**LaP (rock salt): adjusting the pressure to match a given lattice parameter a**

Let us find the pressure at which LaP (rock salt) reaches a lattice parameter a of 5.8420 Å, to within 0.0090 Å. We try settings one at a time, calculating each with VASP 6.6.1 at the PBE+rVV10L level. Only the settings 0, 2, 4 and 8 GPa are open to us, so we work with these.

At 0 GPa, the first calculation gives 6.0258 Å.

So far the result is too high. Here it helps that pressure usually shortens the lattice parameters. Following that, we move to 4 GPa, which gives 5.9284 Å.

From the last two results, a straight line suggests about 7.5 GPa. So we try 8 GPa, the nearest available setting. The result is 5.8476 Å.

This is within the tolerance, so the search ends here.